# WSeS (single layer): adjusting biaxial strain in its plane to reach a set mean nearest-neighbour distance

We looked for the biaxial strain in its plane at which WSeS (single layer) has a mean nearest-neighbour distance of 2.453 Å, to within 0.001 Å, using PBE in VASP 6.6.1. Only the settings -1.5, -0.75, 0, +0.75 and +1.5 % were available for the runs.

The search began at 0 %. The result was 2.462 Å. Because stretching a crystal usually moves its atoms apart and the last result was too high, the next setting followed directly: −0.75 %. Its run gave 2.457 Å. The last two runs, joined by a straight line, pointed to about −1.35 %. The next run was at −1.5 %, the nearest available setting, and gave 2.452 Å. With that, the target was met and the search was closed.